One at a time, candidates from 10 crystals of space group P4/nmm are calculated with LDA in the unnamed code until one shows a density of 4.5 g/cm³, within 0.2 g/cm³. Below, each candidate is listed with its mean atomic mass, which is already known.

| candidate | mean atomic mass (u) |
|---|---|
| CdS | 72 |
| PbO | 112 |
| LaRuSi | 89 |
| ZnSe | 72 |
| LaRuAsO | 83 |
| LaRuPO | 72 |
| YAgSb2 | 110 |
| LaAuSb2 | 145 |
| BaHCl | 58 |
| BiClO | 87 |

For crystals of space group P4/nmm, previous results indicate that the density is mostly higher where the mean atomic mass is higher. The search uses this to select candidates.

The calculation for the first candidate, PbO, yields 9.7 g/cm³.

Too high a result calls for a lower mean atomic mass. The choice falls on BaHCl, whose mean atomic mass is 58 u, and it gives 4.5 g/cm³.

This crystal meets the target, and the search ends after two runs.